# Finding the biaxial strain in the (001) plane that gives WMo3Si8 (C2/m) a chosen density

We want to find the biaxial strain in the (001) plane at which the density of WMo3Si8 (C2/m) reaches 7.016 g/cm³, within 0.020 g/cm³. To answer this, we run r2SCAN calculations in VASP 6.6.1. We are restricted here to a fixed set of settings, namely -1.6, -0.8, 0, +0.8 and +1.6 %.

The first run, at +0.8 %, gives 7.105 g/cm³. We know that stretching a crystal usually lowers its density. With the current value too high, this points to +1.6 % as the next setting, and the run there gives 7.016 g/cm³. That lies close enough to the target of 7.016 g/cm³, and the search is complete after two runs.